**Locating the pressure that sets the mean nearest-neighbour distance of TaSbO5 (I4mm)**

Calculations with SevenNet-0 in SevenNet 0.13.0 were used to find the pressure at which TaSbO5 (I4mm) has a mean nearest-neighbour distance of 1.912 Å, within 0.002 Å. The accessible settings are restricted to 0, 3, 6 and 9 GPa.

A first calculation at 9 GPa yielded 1.873 Å.

So far the result is too low. It is known that pressure usually brings the atoms closer together. The search therefore moves to 6 GPa. There the value is 1.886 Å.

A straight line through the last two runs reaches the target at about 0.0 GPa. The nearest available setting is 0 GPa, which gave 1.911 Å.

This meets the tolerance. In total, the search required three runs.